Which of 12 crystals of space group P3m1 has a Young's modulus of 144.31 GPa, within 9.00 GPa? The Young's modulus is calculated for one candidate at a time with PET-OMAD-S in UPET 0.3.1. Earlier calculations give the following volumes per atom for the candidates.

```
candidate	volume per atom (Å³)
Zr2Ta2CN	14.669
MgZn3Te2S2	24.371
GaInP2	22.750
Ga2InBi3	33.738
Ga2BP3	17.075
NbWC	13.002
MgCdHgS3	24.160
TiTa4WC6	10.661
Al6As5P	22.466
Al3BAs2P2	19.359
Zn6Cd2SeS7	20.911
MgZnTe2	30.615
```

The choice is guided by earlier results for crystals of space group P3m1, in which the Young's modulus is mostly lower where the volume per atom is larger. For NbWC, the first candidate, the Young's modulus comes out as 258.16 GPa. To lower the result, Zn6Cd2SeS7, with a larger volume per atom of 20.911 Å³, is calculated next: 71.41 GPa. A straight line through the last two results puts the target at a volume per atom of about 17.824 Å³. Of those left, Ga2BP3 comes nearest (17.075 Å³) and gives 144.14 GPa. It is thus the crystal sought, found after three runs.